What we want is the thickness of a hydrogen-capped film with (111) faces at which C (diamond) has a band gap of 3.193 eV, give or take 0.020 eV. To find it, we run r2SCAN calculations in VASP. For the structures, we used ones already relaxed with PBEsol, a separate method from the one used here. The runs available to us cover 6.2, 10.3, 14.4 and 18.5 Å, and nothing in between.

The first run, at 14.4 Å, gives 3.086 eV. That's too low, and from one run we can't tell which way to move, so the next run is at 6.2 Å. It gives 3.333 eV.

The results at 6.2 Å and 14.4 Å straddle the target. Going to 10.3 Å, between them, we get 3.198 eV. So we are within the tolerance of the target and can stop here.